Goal: find, among 11 films with (010) faces, a crystal whose electron affinity is 3.903 eV give or take 0.050 eV. Method: HSE06@PBE, code: GPAW 26.7.0, one crystal per run. Before these calculations, all structures had been relaxed with PBEsol. For each candidate, the band gap is known from earlier calculations and is given in the following table.

```
candidate       crystal structure              film  band gap (eV)
Ge2N2O(010)                    Cc             5.4 Å           3.91
SiGe(010)                    Imm2   5.9 Å, H-capped           2.10
AlGaSe3(010)                   Cm             5.7 Å           1.84
Li4TaAlO6(010)               Amm2             5.2 Å           5.17
MgSiP2(010)                Pna2_1             4.0 Å           2.41
RuTe2(010)                   Pnnm             6.4 Å           0.34
TaAlO4(010)                  C2/c            10.0 Å           5.11
GaAlN2(010)                    Cm             4.7 Å           2.89
MgZnO2(010)                Pmc2_1            16.8 Å           3.43
Si3Ge(010)                   Imm2  19.2 Å, H-capped           1.05
Ga3SbAs2(010)                  Cc            10.7 Å           1.37
```

For films with (010) faces, earlier results show an electron affinity that is mostly smaller where the band gap is larger. We let this guide which candidate to try.

First up is TaAlO4(010), with a result of 3.095 eV. That is too low, so next we take a crystal with a smaller band gap: Ge2N2O(010), whose band gap is 3.91 eV. It gives 3.899 eV. That is close enough to 3.903 eV, and this crystal is the one we were after.